Among 11 crystals of space group Fm-3m, which one has a volume per atom of 16.1 Å³, within 0.8 Å³? We calculate the volume per atom one candidate at a time with SevenNet-l3i5 in SevenNet 0.13.0. Each candidate's mean atomic mass is already available, as listed here:

| candidate | mean atomic mass (u) |
|---|---|
| Rb2NaCoF6 | 37 |
| Rb2TeCl6 | 57 |
| Ba2HfPbO6 | 76 |
| BaBiO3 | 79 |
| ScTaSn2O6 | 56 |
| AuPt7 | 195 |
| Na2AgSbBr6 | 76 |
| ZrTiPb2O6 | 65 |
| Fe7Ni | 56 |
| La2TiNiO6 | 48 |
| SrHf2PbO6 | 75 |

We lean on earlier results for crystals of space group Fm-3m here, which show that those with a higher mean atomic mass mostly also have a larger volume per atom.

Our first pick is SrHf2PbO6. It comes out at 14.3 Å³. We're below the target, so we pick Ba2HfPbO6, whose mean atomic mass of 76 u is higher. That gives 15.6 Å³. With that result, close to 16.1 Å³, this crystal is the one the search was looking for.